Using FLEUR MaX-R8.1 with LDA (VWN), the workflow calculates the net spin moment per atom of 8 films that contain manganese one by one until it finds a value of 1.368 μB, within 0.060 μB. Structural relaxation was carried out earlier with PBEsol, and the relaxed structures served as input for these calculations. For each candidate, the density of states near the Fermi level is known from previous calculations. The values are as follows.

| candidate | crystal structure | film | DOS within 0.2 eV of the Fermi level (states/eV per atom) |
|---|---|---|---|
| MnS(001) | rock salt | 7.4 Å | 0.6 |
| NbMnP(010) | Pnma | 7.1 Å | 1.0 |
| Li2Mn(0001) | – | 15 Å, Mn at the surface | 0.8 |
| MnFeNi2(001) | – | 9 Å, Mn at the surface | 1.2 |
| MnRh2Re(110) | – | 8 Å, Re at the surface | 1.3 |
| MnZn(110) | CsCl type | 10.4 Å | 0.8 |
| MnPd(110) | CsCl type | 4.3 Å | 0.5 |
| MnRh(110) | – | 8 Å, Mn at the surface | 1.1 |

For films that contain manganese, a higher density of states near the Fermi level has mostly been found together with a smaller net spin moment per atom in earlier results. The search uses this to decide which candidate to calculate next.

The search starts with MnRh2Re(110), and the calculation gives 0.638 μB. This is too low, so the next candidate should have a lower density of states near the Fermi level. The choice is NbMnP(010), whose density of states near the Fermi level is 1.0 states/eV per atom, and it gives 0.398 μB. Contrary to the rule of thumb, NbMnP(010) lands further from the target, so the density of states near the Fermi level cannot be the only factor. The search goes on. With the last result too low, MnS(001) is chosen next for its lower density of states near the Fermi level of 0.6 states/eV per atom. Its calculation gives 2.224 μB. Since the result lies above the target, a crystal with a higher density of states near the Fermi level is taken next: Li2Mn(0001), at 0.8 states/eV per atom, which gives 1.392 μB. The result matches the target of 1.368 μB within the tolerance, so the search stops with this crystal.